### Which of the films with (11-20) faces has the desired electron affinity?

The task is to find, among 12 films with (11-20) faces, a crystal with an electron affinity of 3.58 eV, give or take 0.05 eV. Calculations with HSE06, carried out in the unnamed code, are made for one candidate after another. Before these calculations, the crystal structures had been relaxed with a different method, namely PBEsol.

Earlier calculations give the band gap of each candidate, and these values are listed in the table below.

| candidate | crystal structure | film | band gap (eV) |
|---|---|---|---|
| La2MgHfSeO5(11-20) | – | 11 Å, Se at the surface | 3.762 |
| LiCuBrCl(11-20) | P3m1 | 11.6 Å | 4.008 |
| MgZnBeP2(11-20) | – | 8 Å, Be at the surface | 1.915 |
| GaIn2As3(11-20) | P3m1 | 8.4 Å | 1.636 |
| SrCdSnH2(11-20) | P3m1 | 7.1 Å | 1.082 |
| Hg2TeSe(11-20) | P3m1 | 6.7 Å | 1.742 |
| NaAuSe(11-20) | P6_3/mmc | 8.8 Å | 2.970 |
| Cd2H2BrClO2(11-20) | P3m1 | 9.2 Å | 3.994 |
| MgZnSe2(11-20) | R3m | 8.2 Å | 3.325 |
| Zn4HgTe2Se3(11-20) | R3m | 8.3 Å | 2.225 |
| AlInSbAs(11-20) | P3m1 | 10.8 Å | 1.571 |
| GaIn3AsN3(11-20) | P3m1 | 7.1 Å | 0.206 |

The choice of candidates is guided by what earlier results show for films with (11-20) faces, namely that those with a larger band gap mostly have a smaller electron affinity. Our first calculation is for Hg2TeSe(11-20), and it returns an electron affinity of 3.99 eV. Being above the target, the result points toward a larger band gap, so we calculate NaAuSe(11-20) (2.970 eV) and find 2.85 eV. A straight line through the last two results puts the target at a band gap of about 2.184 eV. Of the candidates left, Zn4HgTe2Se3(11-20) comes nearest, at 2.225 eV, and it gives 3.54 eV. For Zn4HgTe2Se3(11-20) we obtain 3.54 eV, close enough to 3.58 eV, so the search is complete after three runs.